Calculations with PET-OMAD-S in UPET 0.3.1 are used to find the biaxial strain in the (001) plane at which the in-plane stress of Ti2AlCu (P4/mmm) is 0.35 GPa, within 0.08 GPa. The set of settings at which runs are possible is limited to -1, -0.5, +0.5 and +1 %.

The initial run is made at -0.5 % and yields -0.50 GPa.

The current value is too low. It is known that more stretching needs more tensile stress. The search therefore moves to +0.5 %, which yields 0.37 GPa. With this result inside the tolerance, the search ends.